## Determination of the pressure that yields a prescribed density in La2SO2 (P-3m1)

For La2SO2 (P-3m1), the pressure giving a density of 6.6 g/cm³ within 0.1 g/cm³ is searched for, using PBEsol as implemented in VASP. The settings considered here are restricted to 0, 4, 8 and 16 GPa.

The search is begun at 8 GPa, where 6.3 g/cm³ is found.

It is known that pressure raises the density. With the current value too low, the calculation was therefore repeated at 16 GPa, which yielded 6.6 g/cm³. This lies within the tolerance, and the search was concluded after two runs.